# Finding the strain along [100] under uniaxial stress that gives TaW3Te3Se5 (Pm) the wanted density

At which strain along [100] under uniaxial stress does the density of TaW3Te3Se5 (Pm) reach 9.56 g/cm³, within 0.01 g/cm³? To answer this, we ran PBE+D3(BJ) calculations in VASP 6.6.1. Runs exist for -1.5, -0.75, 0 and +0.75 % and for no other settings.

A first calculation at -0.75 % comes out at 9.60 g/cm³. So far the result is too high. We know that stretching a crystal usually lowers its density, so the search moves to +0.75 %. That run gives 9.51 g/cm³. Drawing a straight line through the last two results puts the target near -0.08 %. The nearest setting we can use is 0 %, with a result of 9.56 g/cm³. It is within the tolerance, so the search is done after three runs.